### Search for a specified formation energy among crystals that contain hafnium

This memo describes a search among 14 crystals that contain hafnium for one with a formation energy of -2.2892 eV/atom, within 0.1000 eV/atom. Candidates are calculated one by one with PBE in CP2K 2026.2. For all candidates, the mean atomic mass is available in advance, as given in the following table.

| candidate | structure | mean atomic mass (u) |
|---|---|---|
| Sr2HfSnO6 | P4/mmm | 57 |
| HfRuSe4 | P4/mmm | 99 |
| Hf2ZnHgO6 | R-3 | 72 |
| HfTiTa2N4 | P2/m | 81 |
| Sr2ZrHfS6 | P-3m1 | 64 |
| Hf3Mo2N5 | Immm | 80 |
| HfNiSi2Ge2 | F222 | 73 |
| Zr2HfGeO8 | C222 | 47 |
| HfTiS4 | I4_1/amd | 59 |
| HfTa2NbCo6Ge2 | P3m1 | 94 |
| HfVSiGe | Pmm2 | 83 |
| HfSiO4 | C222_1 | 45 |
| NaLi7HfO6 | P1 | 23 |
| HfSnS4 | Cmmm | 71 |

Within crystals that contain hafnium, earlier results show a higher formation energy for most of those with a higher mean atomic mass. This serves as a guide in choosing among the candidates.

The initial candidate is HfTiS4, which gives -1.2246 eV/atom.

The result lies above the target, so HfSiO4 is taken next because of its lower mean atomic mass of 45 u. It gives -3.0990 eV/atom.

Drawing a straight line through the two most recent results gives a mean atomic mass of roughly 51 u. Among those left, Zr2HfGeO8 (47 u) is nearest and yields -2.9214 eV/atom.

To raise the result, the next crystal has a higher mean atomic mass: Sr2HfSnO6, at 57 u. Its calculation gives -2.7486 eV/atom.

Outcome: the target of -2.2892 eV/atom was not reached. Taken together with the guiding rule, the results so far place the wanted mean atomic mass between 57 u and 59 u. No candidate not yet tried has a value in that interval, and the search has accordingly been stopped. The closest value obtained was -2.7486 eV/atom, for Sr2HfSnO6.